## Adjusting biaxial strain in the (0001) plane to reach a specified mean nearest-neighbour distance in SrZn2Sb2 (P-3m1)

Which biaxial strain in the (0001) plane gives SrZn2Sb2 (P-3m1) a mean nearest-neighbour distance of 2.849 Å, to within 0.005 Å? This is determined by calculations with PBEsol in the unnamed plane-wave code. No settings other than 0, +1.5, +3 and +4.5 % can be run.

The search begins at 0 %, which gives 2.807 Å. Value too low. The correction follows from the fact that stretching a crystal usually moves its atoms apart, so +1.5 % is run next and gives 2.834 Å. A straight line through the last two runs reaches the target at about +2.3 %. The nearest available setting is +3 %, which gives 2.861 Å. Between the neighbouring settings +1.5 % and +3 % the result passes through 2.849 Å, yet neither is within tolerance. The nearer of the two is +3 %, giving 2.861 Å. The linear estimate for the target is about +2.3 %.